Goal: find the strain along [100] under uniaxial stress at which In2Ge2O7 (C2/m) has a uniaxial stress of 2.000 GPa within 0.200 GPa, using PBE calculations in Quantum ESPRESSO. Sampling is restricted to -1.6, -0.8, +0.8 and +1.6 %, with nothing in between.

First run: +0.8 %, giving 0.976 GPa.

Next is +1.6 %, chosen because more stretching needs more tensile stress and the value so far is too low. It gives 1.947 GPa.

This falls within the tolerance, so the search for 2.000 GPa ends with two runs.